**B4AsP2N (Amm2): mean nearest-neighbour distance controlled by pressure**

We sought the pressure at which the mean nearest-neighbour distance of B4AsP2N (Amm2) reaches 1.758 Å within 0.002 Å, using PBEsol calculations in Quantum ESPRESSO. Calculations are available only at the following settings: 0, 4, 8 and 12 GPa.

The first run, at 0 GPa, gives 1.790 Å. It is known that pressure usually brings the atoms closer together. As the value so far was too high, the search moved to 8 GPa, where the result was 1.767 Å. A linear estimate from the last two results places the target near 11.1 GPa. At the closest available setting, 12 GPa, we obtain 1.757 Å. This agrees with the target of 1.758 Å within the tolerance, and the search ends after three runs.